**Finding the pressure that gives ZnCd2SeS2 (P3m1) a target minimum direct gap**

Goal of this workflow: a minimum direct gap of 0.619 eV (within 0.004 eV) for ZnCd2SeS2 (P3m1), reached by adjusting the pressure. Each run is a PBEsol calculation in GPAW 26.7.0. The set of settings that can be run is fixed to 0, 1.5, 3, 4.5 and 6 GPa.

Running at 6 GPa first, we obtain 0.674 eV.

With the first run at the end of the range already too high, every remaining candidate lies on one side. The workflow picks 3 GPa and obtains 0.640 eV.

A linear estimate from the last two runs suggests 1.1 GPa. The nearest setting on offer is 1.5 GPa, and it gives 0.619 eV.

The result falls within the tolerance, which completes the search.